The aim here is to find the pressure at which GeSn3C2 (P3m1) attains a density of 7.20 g/cm³, to within 0.04 g/cm³. The answer comes from calculations with PBEsol, run in GPAW. Within this study, a crystal can be computed at 0, 4, 8 and 12 GPa only.

An initial run is made at 0 GPa, and it gives 6.48 g/cm³. It is well established that pressure raises the density. As the current result was too low, the setting 8 GPa was the sensible next choice, and it returned 7.06 g/cm³.

The last step went the right way but not far enough, so the next run is at 12 GPa, further on. It gives 7.27 g/cm³. No setting met the target. The results at 8 GPa and 12 GPa, which are neighbouring settings, bracket 7.20 g/cm³, yet neither lies within the tolerance. The closer of the two is 12 GPa, at 7.27 g/cm³, and a straight-line interpolation between them reaches the target near 10.7 GPa.